The biaxial strain in the (110) plane at which SiGeO4 (I-4) reaches a chosen density

We look for the biaxial strain in the (110) plane that brings the density of SiGeO4 (I-4) to 3.007 g/cm³, allowing a deviation of 0.010 g/cm³. The runs are PBEsol calculations carried out in VASP 6.6.1. Here the available settings are -2.4, -1.2, 0, +1.2 and +2.4 %, and results exist for no others.

Starting at 0 %, the result is 2.947 g/cm³.

We know that stretching a crystal usually lowers its density. With the value so far too low, this tells us to continue with -1.2 %, and that run yields 3.002 g/cm³. Since this lies within the tolerance of the target value, we stop here, having made two runs in total.